### Searching crystals that contain carbon for a target elastic constant C12

The target is an elastic constant C12 of 150 GPa, within 5 GPa, and the candidates are 14 crystals that contain carbon. Calculations with PBEsol in the unnamed plane-wave code are run for one candidate after another.

The following table gives the volume per atom of the candidates, as obtained in earlier calculations.

```
candidate,volume per atom (Å³)
Ta4NbC4 (I4/m),11.96
HfTiAsC (P3m1),14.39
Ta2AlC (R3m),14.12
Ti2RuC2N (P-3m1),9.63
TaNbCN (P-6m2),10.96
HfTi3Al2C2 (P3m1),14.32
MoSiC2 (R3m),11.47
TaMoCN (R3m),10.63
HfTa2C3 (P-3m1),11.32
Nb2VC3 (P-3m1),10.28
TiVC (R3m),11.71
Ga4C3 (R-3m),12.25
ScTaC2 (R-3m),11.43
NbVBC (R3m),10.33
```

The choice of candidates is guided by earlier results for crystals that contain carbon: there, a larger volume per atom mostly comes with a lower elastic constant C12.

1. The first candidate is Ta2AlC, with a calculated elastic constant C12 of 121 GPa.
2. Since the value is too low, a candidate with a smaller volume per atom is chosen next. This is Ga4C3, whose volume per atom is 12.25 Å³, and its result is 108 GPa.
3. The result for Ga4C3 moved away from the target, against the rule of thumb, so the volume per atom is not all that decides the outcome. The search continues. Because the value is too low, the search turns to TaNbCN, which has a smaller volume per atom (10.96 Å³). The calculation gives 201 GPa.
4. From the last two points, a straight line predicts a volume per atom of roughly 11.67 Å³. The nearest remaining crystal is TiVC, with 11.71 Å³. It yields 120 GPa.
5. By a straight line through the two latest results, the target lies near a volume per atom of 11.43 Å³. So next is ScTaC2, at 11.43 Å³: 122 GPa.
6. Because the value is too low, the search turns to HfTa2C3, which has a smaller volume per atom (11.32 Å³). The calculation gives 148 GPa.

This crystal is the one that was looked for, so the search ends here.